# Screening of crystals that contain indium for a wanted maximum zone-centre phonon frequency without LO shift

Calculations with LDA in CP2K are made for one candidate at a time, to find which of 12 crystals that contain indium has a maximum zone-centre phonon frequency without LO shift of 279.1 cm⁻¹ within 20.0 cm⁻¹.

The volume per atom of each candidate is known from earlier calculations and is listed below.

| candidate | structure | volume per atom (Å³) |
|---|---|---|
| In5TlBi6 | P-4m2 | 28.9 |
| YInP2 | P4/mmm | 21.2 |
| GaIn3Se4 | I-42m | 24.8 |
| InI | Cmcm | 33.6 |
| InTe | R3m | 34.2 |
| AlGa2InSb4 | R3m | 29.4 |
| InSbTe2Se | R3m | 28.3 |
| YInN2 | P4/mmm | 13.3 |
| YInN2 | R-3m | 13.1 |
| GaInSe3 | R32 | 23.0 |
| AlIn2AsN2 | Imm2 | 16.8 |
| In4Sb3P | P-43m | 31.4 |

Earlier results for crystals that contain indium show that a larger volume per atom mostly goes with a lower maximum zone-centre phonon frequency without LO shift. This is used to guide the choice.

For GaInSe3, taken first, the maximum zone-centre phonon frequency without LO shift is found to be 221.1 cm⁻¹.

Too low a value is obtained, so the search moves to a smaller volume per atom. For YInP2, with 21.2 Å³, the result is 286.7 cm⁻¹.

The target is met by this crystal, so no further candidates are examined.